Among 9 films with (111) faces, the aim is to find one with an electron affinity of 3.41 eV, within 0.07 eV, by calculating the electron affinity with LDA in CP2K for one candidate after another.

For each candidate, earlier calculations give the band gap shown in the table.

| candidate | crystal structure | film | band gap (eV) |
|---|---|---|---|
| CaF2(111) | – | 9 Å, F at the surface | 6.78 |
| CaCl2(111) | fluorite | 7.6 Å | 5.05 |
| Ca3Cl2F4(111) | – | 9 Å, Cl at the surface | 5.54 |
| Ge(111) | diamond | 13.1 Å, H-capped | 0.54 |
| Ag2O(111) | Pn-3m | 8.1 Å | 0.54 |
| Si(111) | diamond | 15.7 Å, H-capped | 0.84 |
| Ca3Br2F4(111) | – | 9 Å, Br at the surface | 4.30 |
| Mg2C(111) | antifluorite | 9.4 Å | 0.86 |
| Na2Te(111) | antifluorite | 12.3 Å | 2.08 |

Since earlier results for films with (111) faces show a larger band gap mostly going with a smaller electron affinity, the candidates are chosen accordingly.

The first candidate is Mg2C(111), and its electron affinity comes out as 1.95 eV. With the result below the target, Ge(111) is chosen for its smaller band gap of 0.54 eV. It gives 3.41 eV. The crystal thus meets the target within the tolerance, and the search ended.